Target for this search: an in-plane stress of -1.08 GPa for PtSn4 (Ccce), within 0.20 GPa, set by choosing the biaxial strain in the (001) plane. The runs are done with LDA in VASP. We can run the calculations at -1.5, -0.75, +0.75 and +1.5 %, and at no other settings.

Starting at +1.5 %, the calculation gives 1.94 GPa. So far the result is too high. It is known that more stretching needs more tensile stress. Following this, the search moves to -0.75 % and obtains -1.13 GPa. This lies within the tolerance, so the search ends here.